Picking a crystal by its volume per atom from among crystals of space group P-43m

Which of 9 crystals of space group P-43m has a volume per atom of 36.127 Å³, within 1.000 Å³? I calculated the volume per atom with r2SCAN in the unnamed code, one candidate at a time. Here is the mean atomic mass of each candidate, known in advance:

| candidate | mean atomic mass (u) |
|---|---|
| Ga4PN3 | 44 |
| ZrTi3Co4Sb4 | 80 |
| AlGa3P4 | 45 |
| Y4Sb2Se3 | 93 |
| Be4S3O | 19 |
| BeCu3O4 | 33 |
| Cd4H5F3 | 43 |
| GeSn4C3 | 73 |
| Hg3PbTe4 | 165 |

In earlier results for crystals of space group P-43m, a higher mean atomic mass is mostly paired with a larger volume per atom. I used that pattern to decide which candidate to try.

1. I started with Be4S3O, which gives 12.243 Å³.
2. Since the value is too low, I chose Y4Sb2Se3, with a mean atomic mass of 93 u, which is higher. The result is 36.423 Å³.

So this is the crystal the search was meant to find.